Exercise: tuning the volume per atom of Hf3Cu4Ge2 (P-62m) through the strain along [11-20] under uniaxial stress

The task is to find the strain along [11-20] under uniaxial stress that brings the volume per atom of Hf3Cu4Ge2 (P-62m) to 14.880 Å³, within 0.010 Å³. Each run is a calculation with LDA in GPAW 26.7.0. Only the settings 0, +1.2, +2.4 and +3.6 % are available for the calculations.

The first run is at 0 %. It gives 14.739 Å³.

The value so far is too low. We know that stretching a crystal usually gives it more volume. This tells us which side to search. The next setting is +2.4 %, and it gives 14.874 Å³.

The result agrees with the target 14.880 Å³ within the tolerance. We stop after two runs.